## A target density among crystals that contain niobium

The task is to pick from 10 crystals that contain niobium the one whose density is 8.39 g/cm³, to within 0.20 g/cm³. Each candidate in turn is calculated with r2SCAN, using VASP. The candidates and their known mean atomic mass are as follows.

| candidate | structure | mean atomic mass (u) |
|---|---|---|
| TiNb2CN2 | Pm | 45.6 |
| RbNbO3 | P4mm | 45.3 |
| TiNbC2 | Fd-3m | 41.2 |
| TaNb2W3C5 | Cm | 88.9 |
| TiNb3CN3 | R3m | 47.6 |
| HfNbCr2Mo4 | P4/mmm | 94.9 |
| NbAg | CsCl type | 100.4 |
| TiNb2NiCu6 | P4mm | 67.4 |
| YNbN2 | P3m1 | 52.5 |
| Hf2NbNiSi4 | Pm | 77.6 |

In crystals that contain niobium, a higher mean atomic mass tends to come with a higher density. Earlier results show this, and it steers the next pick.

TaNb2W3C5 is tried first. Its density is 12.66 g/cm³. This lies above the target. We move to a lower mean atomic mass and pick TiNb2CN2 (45.6 u). It gives 6.67 g/cm³. A linear estimate from the last two points gives a mean atomic mass of about 58.0 u. Of those left, YNbN2 comes nearest, with 52.5 u. It gives 7.07 g/cm³. A straight line through the last two results puts the target at a mean atomic mass of about 75.3 u. The closest remaining candidate is Hf2NbNiSi4, at 77.6 u. It gives 8.20 g/cm³. The target was 8.39 g/cm³, and this crystal meets it. We stop after four runs.